### Dependence of the density of VMoGe4 (P2_1/m) on strain along [100] under uniaxial stress

The question addressed is at which strain along [100] under uniaxial stress the density of VMoGe4 (P2_1/m) comes to 7.63 g/cm³, within 0.01 g/cm³. It is answered with PBE calculations in SIESTA. Only the settings -3, -2, -1 and 0 % are available for runs.

A value of 7.66 g/cm³ results from the initial run at -3 %. Because stretching a crystal usually lowers its density, and the value so far is too high, the search was moved to -2 %. A value of 7.63 g/cm³ was found. With this, 7.63 g/cm³ is reached within the tolerance, and no further setting is tried.